The task is to find, among 9 crystals that contain potassium, a crystal with a density of 7.06 g/cm³, give or take 0.20 g/cm³. We compute the candidates one by one with PBE in VASP 6.6.1. Each candidate's mean atomic mass is given here:

```json
[
  {"candidate": "K3H", "structure": "P6_3/mmc", "mean atomic mass (u)": 29.6},
  {"candidate": "K2Nb2O", "structure": "I4/mmm", "mean atomic mass (u)": 56.0},
  {"candidate": "K3Ag2", "structure": "Pm-3m", "mean atomic mass (u)": 66.6},
  {"candidate": "K3C", "structure": "P6/mmm", "mean atomic mass (u)": 32.3},
  {"candidate": "K4TeBr2", "structure": "P-1", "mean atomic mass (u)": 63.4},
  {"candidate": "K3Rh", "structure": "Cu3Au type", "mean atomic mass (u)": 55.1},
  {"candidate": "KCaHfSbO6", "structure": "Imm2", "mean atomic mass (u)": 47.5},
  {"candidate": "KNb2W2", "structure": "P-3m1", "mean atomic mass (u)": 118.5},
  {"candidate": "K2Br", "structure": "I4/mmm", "mean atomic mass (u)": 52.7}
]
```

Among crystals that contain potassium, mean atomic mass and density mostly rise together: a higher mean atomic mass tends to mean a higher density. This guides our choice.

We start with K2Nb2O, which gives 2.93 g/cm³. Below target. KNb2W2 has a higher mean atomic mass, 118.5 u, and gives 7.00 g/cm³. That matches 7.06 g/cm³. The search ends after two runs.